Biaxial strain in the (010) plane required for a given Fermi velocity in TiSi (Cmmm)

The aim is the biaxial strain in the (010) plane giving TiSi (Cmmm) a Fermi velocity of 4.61 ×10⁵ m/s, within 0.02 ×10⁵ m/s, found by PBEsol calculations in Quantum ESPRESSO 7.5. The runs are restricted to -1.6, -0.8, 0, +0.8 and +1.6 %.

Initially, at 0 %, the value is 4.36 ×10⁵ m/s. As the value is too low and the trend unknown, a second run at -0.8 % yields 4.27 ×10⁵ m/s. By a straight line through the two latest runs, the target lies at about +2.22 %, so +1.6 % is next, giving 4.61 ×10⁵ m/s. The result matches the target of 4.61 ×10⁵ m/s within the tolerance, so the search ends after three runs.